Searching crystals of space group P4/nmm that contain germanium for a given maximum zone-centre phonon frequency without LO shift

In this exercise we search among 8 crystals of space group P4/nmm that contain germanium for one whose maximum zone-centre phonon frequency without LO shift is 197 cm⁻¹ within 7 cm⁻¹. Each candidate is calculated in turn with r2SCAN in the unnamed plane-wave code. For each candidate, the bulk modulus has been calculated before, and we gather these values in the table below.

```
candidate  bulk modulus (GPa)
NaZnGe                   38.1
WSiGe                   207.9
MoSiGe                  193.5
ZrGeTe                   41.3
VSiGe                   160.4
TiRuGe                  146.2
RuSiGe                  164.3
TaRuGe                  191.1
```

To guide the choice, we use what earlier results for crystals of space group P4/nmm that contain germanium show, namely that a higher bulk modulus usually comes with a higher maximum zone-centre phonon frequency without LO shift.

We start with RuSiGe, for which the calculation gives 453 cm⁻¹. We are above the target and therefore move to a lower bulk modulus. For NaZnGe, at 38.1 GPa, we find 195 cm⁻¹. With this result the search ends, since the crystal matches the target of 197 cm⁻¹.